**Matching a required density among crystals of space group Amm2**

The task is to find, among 13 crystals of space group Amm2, one with a density of 6.46 g/cm³ within 0.30 g/cm³. Candidates are calculated one by one with WC in SIESTA.

The mean atomic mass of the candidates, known in advance, is listed below.

| candidate | mean atomic mass (u) |
|---|---|
| HfTiPb2O6 | 73.7 |
| TaTlF8 | 53.7 |
| WMoO6 | 47.0 |
| Ti5NiSi2B | 40.6 |
| KLaZr2O6 | 45.6 |
| BaTi2SnO6 | 44.8 |
| GaCuS2 | 49.3 |
| VTlF8 | 40.7 |
| Ag2AuPd3 | 122.0 |
| KYHf2S6 | 67.7 |
| KMg2Zn2AsO3 | 37.9 |
| Hf3Ta5N8 | 97.0 |
| BaSrZr2O6 | 50.3 |

For crystals of space group Amm2, earlier results link a higher mean atomic mass to a higher density in most cases. The choice of the next candidate follows this trend.

1. First comes KMg2Zn2AsO3. Its density is 3.73 g/cm³.
2. Since the value lies below the target, BaSrZr2O6 is chosen next for its higher mean atomic mass of 50.3 u. It yields 5.80 g/cm³.
3. A straight line through the two latest results gives about 54.3 u for the mean atomic mass. The nearest candidate left, TaTlF8 at 53.7 u, gives 6.35 g/cm³.

This crystal meets the target of 6.46 g/cm³ within the tolerance and is the one that was looked for.